The target was a minimum direct gap of 2.254 eV, within 0.070 eV. The candidates were 13 films with (100) faces that contain sulfur. I calculated one at a time, with PBEsol in GPAW. Below is what earlier calculations give for the mean nearest-neighbour distance of each candidate.

| candidate | crystal structure | film | mean nearest-neighbour distance (Å) |
|---|---|---|---|
| SrAgSF(100) | P4/nmm | 4.0 Å | 2.4314 |
| BaCu2S2(100) | I4/mmm | 3.9 Å | 2.3509 |
| In2CuPS2(100) | I-4m2 | 4.0 Å | 2.3625 |
| In2TeS(100) | Pmn2_1 | 4.2 Å | 2.6531 |
| Zn2SeS(100) | Pmn2_1 | 5.8 Å | 2.2999 |
| Cd2HgSe2S(100) | Imm2 | 8.5 Å | 2.5415 |
| LiGaS2(100) | Pmn2_1 | 5.7 Å | 2.2403 |
| LiGaSeS(100) | Pmn2_1 | 5.8 Å | 2.3287 |
| CuAgS(100) | Cmcm | 7.8 Å | 2.2608 |
| Ag2S(100) | Cmcm | 7.0 Å | 2.4087 |
| AgBiSCl2(100) | Cmcm | 8.0 Å | 2.5724 |
| Cd5SeS4(100) | Imm2 | 8.3 Å | 2.4788 |
| Zn5SeS4(100) | Imm2 | 3.8 Å | 2.2537 |

For films with (100) faces that contain sulfur, earlier results show a clear trend. A larger mean nearest-neighbour distance usually means a smaller minimum direct gap. So I picked candidates with that in mind.

The first candidate was Cd5SeS4(100). Its minimum direct gap came out at 1.577 eV. That is too low, so I picked a crystal with a smaller mean nearest-neighbour distance: BaCu2S2(100), at 2.3509 Å. It gave 0.366 eV. That didn't follow the rule. The result for BaCu2S2(100) moved away from the target, so more than mean nearest-neighbour distance matters here. I kept going. Since the value was below the target, the search moved to a smaller mean nearest-neighbour distance with LiGaS2(100), at 2.2403 Å, which gave 2.278 eV. This one fits, so I stopped here.